Screening crystals of space group Cmmm for a given formation energy

The aim is to find, among 9 crystals of space group Cmmm, a crystal whose formation energy is -1.518 eV/atom within 0.060 eV/atom. Each candidate is calculated in turn with r2SCAN in GPAW.

Earlier calculations supply the volume per atom for all candidates, which are listed here.

| candidate | volume per atom (Å³) |
|---|---|
| WMo3 | 15.77 |
| SrZr2PbO6 | 14.01 |
| Al3Ni2Ru | 12.34 |
| Ti2CN | 9.83 |
| InFe5 | 13.39 |
| NbW3 | 16.38 |
| TiTa3 | 17.91 |
| TiTa3C4 | 10.90 |
| WMoSi4 | 13.45 |

For crystals of space group Cmmm, earlier results show that the formation energy is mostly higher when the volume per atom is larger, so the next candidate is chosen with that in mind.

First up is InFe5, with a result of 0.096 eV/atom. Too high, so the search moves to a smaller volume per atom. TiTa3C4, at 10.90 Å³, gives -0.851 eV/atom. That is too high, so a crystal with a smaller volume per atom comes next: Ti2CN, with 9.83 Å³. It gives -1.515 eV/atom. Its result matches the target of -1.518 eV/atom within the tolerance, and the search stops after three runs.